Among 10 crystals of space group I-42m, a crystal is sought whose minimum direct gap equals 0.407 eV, within 0.100 eV. Each candidate is calculated in turn with PBEsol in Quantum ESPRESSO.

Values of the formation energy, taken from earlier calculations, are shown for every candidate in the table.

| candidate | formation energy (eV/atom) |
|---|---|
| CaAg2GeO4 | −1.3962 |
| Cu2HgSiS4 | −0.4423 |
| Na2SrGeS4 | −1.1716 |
| LiScZr2O6 | −3.0808 |
| Zr3TiO8 | −3.4281 |
| Na2SrSnS4 | −1.1600 |
| AlCd2AgSe4 | −0.5631 |
| HfZnAu2S4 | −0.5850 |
| Na2SrSiS4 | −1.3056 |
| Rb3NbO8 | −1.4672 |

Previous results show a trend within crystals of space group I-42m: a higher formation energy mostly goes with a smaller minimum direct gap. The search uses this to choose.

1. The search starts with LiScZr2O6, whose minimum direct gap is found to be 3.244 eV.
2. A higher formation energy is needed after this high result, and HfZnAu2S4, at −0.5850 eV/atom, is calculated next, giving 1.051 eV.
3. Too high a result leads to Cu2HgSiS4, a candidate with a higher formation energy (−0.4423 eV/atom). The calculation gives 0.466 eV.

With this value inside the tolerance, the search is complete after three runs.